For W2Mo2Se3S5 (Pm), the strain along [100] under uniaxial stress is changed until the minimum direct gap is 1.65 eV, within 0.01 eV. All runs are done with HSE06@PBE in GPAW. The structures used here were relaxed with PBE+D3(BJ) before these calculations were made. Only the values -2.4, -1.2, 0, +1.2 and +2.4 % can be sampled in the calculations.

At 0 %, the first run gives 1.71 eV.

Too high so far. To find the direction, a second run is made at −2.4 %, giving 1.65 eV.

This value is close enough to the target. The search is complete after two runs.